### Finding the pressure that gives Al5AgS8 (F-43m) a chosen change in volume per atom

Which pressure gives Al5AgS8 (F-43m) a change in volume per atom of -8.04 %, within 0.30 %? To find out, we calculate the change in volume per atom with PET-OMat-S+D3(BJ) in UPET 0.3.1 at several settings. We can carry out runs at 3, 6, 9 and 12 GPa and at no other settings.

At 12 GPa, the starting point, the result is -9.83 %.

Starting at an end of the range gave a value that was too low. That leaves a single direction to search in, and the next choice is 6 GPa. It yields -5.57 %.

Drawing a straight line through the last two results, we expect the target at roughly 9.5 GPa. We run at 9 GPa, the closest available setting, and obtain -7.87 %.

That is close enough to the target of -8.04 %, so we stop.